## The share of Si replaced by Ge at which CoAgSi2 (Pmc2_1) reaches a given volume per atom

The task here is to find the share of Si replaced by Ge at which the volume per atom of CoAgSi2 (Pmc2_1) comes to 15.1 Å³, within 0.1 Å³. We answer it by calculation with PBE in SIESTA. We are restricted to the settings 0, 25, 50 and 75 %, since these are the only ones for which calculations can be run.

A first calculation at 25 % yields 14.9 Å³. The result falls short of the target. One run cannot show the direction, so we try 0 % as well and obtain 14.4 Å³. The step was in the wrong direction. A run on the other side, at 75 %, gives 15.7 Å³. Drawing a straight line through the last two results, we expect the target at about 40 %. The closest setting we can use is 50 %. It gives 15.4 Å³. Neither 25 % nor 50 % gives a result within the tolerance, although the target of 15.1 Å³ lies between them and they are neighbours among the available settings. Of the two, 25 % is closer, at 14.9 Å³. Drawing a straight line between the two results, one reaches the target at about 35 %.